At which strain along [11-20] under uniaxial stress does ZnS (R3m) have a band gap of 2.49 eV, within 0.01 eV? Calculations with PBEsol+U in VASP provide the answer. These calculations start from structures relaxed with r2SCAN, not with the method used for the properties themselves. We cannot choose the setting freely, because runs are possible only at 0, +1.2, +2.4 and +3.6 %.

At 0 %, the starting point, the result is 2.54 eV. Since the first run, made at the end of the range, gave a value that was too high, every setting that could lower it lies on the same side. We take +1.2 % next and find 2.49 eV. Since this lies within the tolerance, no further runs are needed. In total the search took two runs.